The task is to find which of 11 crystals that contain nickel has a density of 11.2 g/cm³, to within 0.4 g/cm³. The density is calculated for one candidate at a time with vdW-DF-cx in VASP 6.6.1.

Each candidate's mean atomic mass is known in advance, as shown here.

```
candidate    structure  mean atomic mass (u)
AlNi         CsCl type                  42.8
Mn2GaNiN        P4/mmm                  50.5
Co3Ni3CuPt       P-4m2                  76.4
Nb2CoNi2Si4       P3m1                  52.7
NiCu              R-3m                  61.1
MnNiPtRu          Pmmm                 102.4
FeCoNiPt          Pmmm                  92.1
Ta4NiPt           I422                 162.9
Fe2Co2Ni7Cu      P-4m2                  58.7
Al2NiRu           Cmmm                  53.4
NiPtIrRu          Pmmm                 136.8
```

Earlier results for crystals that contain nickel show that those with a higher mean atomic mass mostly have a higher density. This guides the choice of candidates.

Starting with NiCu, the density comes out at 9.3 g/cm³.

The value falls short of the target. We therefore moved to Co3Ni3CuPt, whose mean atomic mass is higher at 76.4 u, and obtained 11.3 g/cm³.

The result lies within tolerance of the target of 11.2 g/cm³, so the search closes with this crystal.